The task is to pick out, among 14 crystals that contain mercury, one with a maximum zone-centre phonon frequency without LO shift of 324.94 cm⁻¹, within 10.00 cm⁻¹. Each candidate is calculated in turn with SevenNet-l3i5 in SevenNet 0.13.0.

Earlier calculations already provide the bulk modulus of each candidate, listed in the table below.

| candidate | structure | bulk modulus (GPa) |
|---|---|---|
| CdHg2Te2Se | I-4m2 | 36.7 |
| Ca3HgO4 | P4/mmm | 103.9 |
| CdHg4Se5 | Imm2 | 43.5 |
| Mg4Hg2TeSe5 | P3m1 | 40.9 |
| MgHgF4 | Cmmm | 74.0 |
| ZnHgPb6Te8 | P2/m | 20.6 |
| Hg4SeS3 | P3m1 | 46.8 |
| MgHg3Se2S2 | R3m | 45.0 |
| MgCd2Hg3S6 | P3m1 | 50.0 |
| HgSiSnO | R3m | 51.5 |
| Hg2SeS | P6_3mc | 45.5 |
| Cd5HgSe3S3 | P3m1 | 49.1 |
| Mg2Hg3Se5 | Imm2 | 41.7 |
| Hg5Te4Se | I-4m2 | 35.3 |

Among crystals that contain mercury, the bulk modulus and the maximum zone-centre phonon frequency without LO shift tend to rise together in earlier results, so a higher bulk modulus points to a higher maximum zone-centre phonon frequency without LO shift. This helps decide where to look.

First in line is Ca3HgO4, with a calculated maximum zone-centre phonon frequency without LO shift of 487.57 cm⁻¹.

Since the value is above the target, the search moves to a crystal with a lower bulk modulus, namely HgSiSnO (51.5 GPa), which gives 546.78 cm⁻¹.

The result for HgSiSnO does not follow the rule of thumb and ends up further from the target. Clearly the bulk modulus is not everything, and the search proceeds. Being too high, the result points towards a lower bulk modulus, so ZnHgPb6Te8 is tried next. Its bulk modulus is 20.6 GPa, and it yields 237.79 cm⁻¹.

Following a straight line through the last two points leads to a bulk modulus of about 29.3 GPa. The best match left is Hg5Te4Se, with 35.3 GPa, and the calculation returns 134.49 cm⁻¹.

Against expectation, Hg5Te4Se takes the value away from the target. The bulk modulus alone cannot decide the matter, and the search goes on. Since the value is below the target, the search moves to a crystal with a higher bulk modulus, namely MgCd2Hg3S6 (50.0 GPa), which gives 325.05 cm⁻¹.

That falls inside the tolerance, so this is the crystal the search set out to find.